Goal: find the strain along [010] under uniaxial stress at which AlWO4 (Cmmm) has a mean nearest-neighbour distance of 1.9043 Å (±0.0010 Å). All runs used r2SCAN in the unnamed plane-wave code. Runs are only available at -1.5, -0.75, 0, +0.75 and +1.5 %.

At 0 % the result is 1.8962 Å. Stretching a crystal usually moves its atoms apart. With the current value too low, that points to +1.5 %, and the run there gives 1.9043 Å. Close enough to 1.9043 Å, so that ends the search after two runs.